**Selecting from crystals of space group C2/c that contain oxygen by minimum direct gap**

Calculations with GLLB-SC in GPAW were run on 9 crystals of space group C2/c that contain oxygen, one at a time, to find one whose minimum direct gap reached 6.233 eV within 0.200 eV. Structures used here came from an earlier relaxation with r2SCAN. The mean atomic mass of each candidate was already known:

```
candidate	mean atomic mass (u)
Ag2PbO2	91
Ta2O5	63
Si2GeO6	25
Si2SnO6	30
Nb2O5	38
TiSi2O6	22
SiO2	20
CaZnSi2O6	26
V2O5	26
```

The next candidate was chosen using earlier results for crystals of space group C2/c that contain oxygen, in which a higher mean atomic mass mostly came with a smaller minimum direct gap. First candidate: Ta2O5. Its minimum direct gap came out as 5.790 eV. Result too low. Moved to a lower mean atomic mass with Nb2O5 (38 u): 5.077 eV. Nb2O5 went the wrong way, against the rule of thumb. The mean atomic mass evidently did not decide the result alone. Continued. To bring the value up toward the target, a lower mean atomic mass was tried: CaZnSi2O6, at 26 u, which gave 7.423 eV. Fitting a straight line to the last two results pointed to a mean atomic mass of about 32 u. Next was Si2SnO6, with 30 u, the nearest available. Result: 6.253 eV. Its result lay within the tolerance, so this was the crystal looked for. The search ended after four runs.